Using VASP with PBE+D3(BJ), we search for the pressure that brings the band gap of W4SeS7 (P3m1) to 0.73 eV within 0.01 eV. Runs can be carried out only at 0, 0.5, 1 and 2 GPa, with no intermediate settings.

At 0 GPa, the initial calculation yields 0.76 eV.

The first run used a setting at one end of the available range and gave a value above the target, so only settings on one side remain. The next run, at 1 GPa, gives 0.69 eV.

A linear estimate from the last two points places the target near 0.43 GPa. We run the closest setting, 0.5 GPa, and obtain 0.73 eV.

This lies within the tolerance, and the search ends after three runs.